Screening crystals of space group P2/m for a chosen volume per atom

Target: a volume per atom of 19.2 Å³, with a tolerance of 0.4 Å³, from a pool of 14 crystals of space group P2/m. We calculate candidates one by one with rev-vdW-DF2 in VASP 6.6.1. Listed below is the known mean atomic mass for each of the candidates.

```
candidate    mean atomic mass (u)
ZrMoSe4                        84
Sn2Se3S                        84
HfTiTe4                       123
PdSnSe4                        90
PdReS4                         70
NbFeSe2S2                      62
TaCrTe4                       124
Sb4Te5Se                      120
ZrTiTe4                       108
ZrHfTaNbSe8                    98
ZrPdTe4                       118
ZrMoS4                         53
NbCrSe4                        77
NbTeS                          84
```

The choice follows a trend seen for crystals of space group P2/m. Earlier results show that a higher mean atomic mass mostly comes with a larger volume per atom.

1. First up is ZrHfTaNbSe8, which gives 23.1 Å³.
2. That is too high, so the next pick has a lower mean atomic mass: NbCrSe4, at 77 u. It gives 21.1 Å³.
3. Fit a straight line to the last two results and the target falls at a mean atomic mass of roughly 57 u. We take ZrMoS4, with 53 u, and get 19.4 Å³.

The search stops with this crystal, since it is the one we were looking for.